Calculations with PW91 in VASP 6.6.1 were run to find the pressure that brings the density of ZrPbSeO2 (P4/mmm) to 7.410 g/cm³, within 0.030 g/cm³. At present, runs can be set up at 0, 2.5, 5, 7.5 and 10 GPa only.

A first run at 0 GPa results in 7.049 g/cm³. Because pressure raises the density, a value that is too low calls for a move toward 5 GPa. The run there gives 7.394 g/cm³. This lies within the tolerance, and the search ends here.